Determination of the share of W replaced by Au that sets the density of W (bcc)

The task is to find the share of W replaced by Au at which the density of W (bcc) reaches 19.38 g/cm³, within 0.03 g/cm³. This is determined by calculations with PBEsol in GPAW. Permitted settings for the runs: 0, 25, 50, 75 and 100 %.

At 0 %, the calculated value is 19.45 g/cm³. Because the first run was made at an end setting and gave a value above the target, the search can continue on one side only. The next run uses 25 % and gives 19.28 g/cm³. The search ends without a match. Between the adjacent settings 0 % and 25 % the result crosses the target of 19.38 g/cm³, yet both results lie outside the tolerance. Best result: 19.45 g/cm³, at 0 %. Estimated setting for 19.38 g/cm³ by linear interpolation: about 10 %.